Out of 11 crystals that contain boron, we look for one with an elastic constant C33 of 154 GPa, within 20 GPa, and compute the elastic constant C33 one candidate at a time with GFN1-xTB in tblite.

Earlier calculations already give the volume per atom of each candidate, so we list them here.

| candidate | structure | volume per atom (Å³) |
|---|---|---|
| BN | P6_3/mmc | 9.190 |
| Al2Ga2BP5 | R3m | 19.992 |
| AlB5P6 | P-6m2 | 17.721 |
| AlB3AsP3 | P3m1 | 14.477 |
| B3PN2 | I-4m2 | 7.797 |
| B4As2PN | P-42m | 10.950 |
| B5P4N | R3m | 10.786 |
| B4AsP3 | I-42m | 12.246 |
| BP | wurtzite | 11.982 |
| B4SbAs2P | R3m | 13.601 |
| B5SbAs2P2 | I-4m2 | 13.238 |

For crystals that contain boron, earlier results tell us something useful: when the volume per atom is larger, the elastic constant C33 is mostly lower. So we let the volume per atom steer the search.

1. We begin with B3PN2 and get 535 GPa.
2. That lands too high. We choose AlB3AsP3, which has a larger volume per atom of 14.477 Å³, and get 313 GPa.
3. The linear estimate from our last two results points to a volume per atom of about 19.261 Å³. We take Al2Ga2BP5, nearest at 19.992 Å³, and get 165 GPa.

That matches what we want, so this crystal is our answer.